A search among crystals that contain gallium for a given band gap

Among 14 crystals that contain gallium, we look for a band gap of 0.62 eV, within 0.10 eV, and run PBE in Quantum ESPRESSO on one candidate at a time. We take the crystal structures as relaxed with PBEsol and do not relax them again.

The following table lists the mean atomic mass, known beforehand for every candidate.

```
candidate          structure  mean atomic mass (u)
Sc3GaIn3N7               R3m                  46.2
Al2GaInSe6             P-3m1                  71.2
Al2GaBN4                P3m1                  23.8
Al2Ga2Sb3P               R3m                  73.7
AlGaIrRu                P4mm                  97.5
GaBO3                   R-3c                  25.7
Nb3Ga                  Pm-3n                  87.1
ScGaN2                 Fd-3m                  35.7
GaIn2Sb3                  Cm                 110.8
AlGa2N3                   Cm                  34.7
ScGaO3      cubic perovskite                  32.5
Ga2InN3                   Cm                  49.4
AlGa3Sb4               P-43m                  90.4
Zr2GaAuO6               Pmm2                  54.5
```

The search draws on earlier results for crystals that contain gallium, in which the band gap is mostly smaller where the mean atomic mass is higher.

GaIn2Sb3 comes first and gives 0.00 eV.

The result falls short of the target. We therefore pick AlGaIrRu, whose mean atomic mass is lower at 97.5 u, and obtain 0.00 eV.

The value falls short, so we move to Nb3Ga, with a lower mean atomic mass of 87.1 u. It returns 0.00 eV.

Too low. The next candidate, Al2Ga2Sb3P, has a lower mean atomic mass (73.7 u) and yields 0.00 eV.

Since the value lies below the target, we choose a lower mean atomic mass and calculate Zr2GaAuO6 (54.5 u), which gives 0.67 eV.

With this result the search finds its crystal and stops after five runs.